This report covers a search for the strain along [001] under uniaxial stress that gives YTaGe2O8 (I-4m2) a density of 6.24 g/cm³ within 0.01 g/cm³, based on PBEsol calculations in VASP. Calculations are restricted to the settings 0, +1.5, +3 and +4.5 %.

The first run, at +1.5 %, gives 6.31 g/cm³.

The result so far is too high, and stretching a crystal usually lowers its density. On that basis the search continues with +3 %, which returns 6.28 g/cm³.

A straight line through the two latest points meets the target near +5.0 %, so +4.5 % is chosen. Result: 6.24 g/cm³.

The search ends here, since the result is close enough to the target. Total: three runs.